# Crystals that contain hafnium: screening by mean nearest-neighbour distance

Among 11 crystals that contain hafnium, one is sought whose mean nearest-neighbour distance equals 2.261 Å to within 0.020 Å. Candidates are calculated in turn with optB88-vdW, using CP2K. The following table gives the mean atomic mass of every candidate, which is available beforehand:

| candidate | mean atomic mass (u) |
|---|---|
| Hf2Ti2BrN4Cl3 (Pm) | 57.9 |
| HfTi2CN2 (I4/mmm) | 52.4 |
| HfSe2 (CdI2 type) | 112.1 |
| SrHfO3 (cubic perovskite) | 62.8 |
| Hf3SiO8 (Immm) | 57.6 |
| HfSnO3 (R-3) | 69.0 |
| HfMoP2 (P-3m1) | 84.1 |
| HfWN2 (P-6m2) | 97.6 |
| Zr2HfN3 (P-3m1) | 67.2 |
| Hf2TiSiO8 (I-4m2) | 46.7 |
| Hf2TaNbN4 (Pmm2) | 85.9 |

Within crystals that contain hafnium, earlier calculations show that a larger mean nearest-neighbour distance mostly accompanies a higher mean atomic mass. Candidates are chosen with this in mind.

1. For HfMoP2, the first candidate, the calculation yields 2.535 Å.
2. Being too high, this result points to a crystal with a lower mean atomic mass. The choice falls on SrHfO3 (62.8 u), which yields 2.226 Å.
3. A straight line through the last two results places the target at a mean atomic mass of about 65.2 u. Of the remaining candidates, Zr2HfN3 comes nearest (67.2 u), and it gives 2.270 Å.

Its value lies within the tolerance, and this crystal is accordingly the one that was sought. The search required three runs.